Our task is to locate the strain along [11-20] under uniaxial stress that brings the uniaxial stress of SrMg2N2 (P-3m1) to 1.47 GPa, within 0.30 GPa, by means of PBEsol calculations in Quantum ESPRESSO 7.5. The admissible settings for a run are -1.6, -0.8, +0.8 and +1.6 %. No other values can be treated.

A first calculation at +1.6 % gives a value of 2.58 GPa. As the value found so far is too high and more stretching needs more tensile stress, the search continues with -0.8 %. The result at this setting is -1.36 GPa. From a linear estimate based on the last two runs, the target should be reached at about +0.92 %. The run at +0.8 %, the nearest possible setting, gives 1.31 GPa. This lies within the tolerance of the target, and the search ends here after three runs.

We now collect the runs described above in a single table, keeping the order in which they were made.

```
strain (%)  uniaxial stress (GPa)
1.6                          2.58
-0.8                        -1.36
0.8                          1.31
```